At which share of In replaced by Y does the lattice parameter a of AlInO3 (R32) come to 5.28 Å, to within 0.01 Å? Calculations with PBEsol in VASP are used to find out. Calculations are available only at the following settings: 0, 25, 50, 75 and 100 %.

The first run, at 0 %, gives 5.19 Å. The first run used a setting at one end of the range, and its result was too low. Only settings on one side of it remain, so 25 % is run next. It gives 5.23 Å. A linear estimate from the last two points puts the target near 56 %. The run at 50 %, the closest available setting, gives 5.27 Å. This meets the target of 5.28 Å within the tolerance, and the search stops here.